The aim is to find the biaxial strain in the (010) plane at which the density of TaMoSn2S8 (Pmm2) reaches 5.172 g/cm³, within 0.006 g/cm³. This is determined by calculations with PBE+D3(BJ) in VASP. Runs can be carried out at -0.5, 0, +0.5 and +1 % only.

A first calculation is carried out at -0.5 %. It gives 5.218 g/cm³. With the value too high, the relation that stretching a crystal usually lowers its density determines the side on which to continue. The run at 0 % returns 5.189 g/cm³. Fitting a straight line to the two most recent runs gives an estimate of about +0.29 %. The nearest setting that can be used is +0.5 %, where the result is 5.159 g/cm³. For the neighbouring settings 0 % and +0.5 %, the calculated values enclose the target of 5.172 g/cm³. Neither is within the tolerance, so the search closes without a result. The closest value, 5.159 g/cm³, belongs to +0.5 %, and a linear estimate places the target near +0.28 %.